# On the biaxial strain in the (001) plane required for a given density of YCd4PO4 (P4/mmm)

I searched for the biaxial strain in the (001) plane that gives YCd4PO4 (P4/mmm) a density of 6.22 g/cm³, accepting a deviation of 0.01 g/cm³. All runs used CHGNet 0.3.0 with the chgnet package. Please keep in mind that only 0, +0.8, +1.6 and +2.4 % can be computed. Intermediate settings are not accessible.

At +2.4 %, the calculation gives 6.11 g/cm³.

At this point the result is too low. It is known that stretching a crystal usually lowers its density, so the search moves to +0.8 %. This gives 6.22 g/cm³. This meets the target within the tolerance. The search is complete after two runs.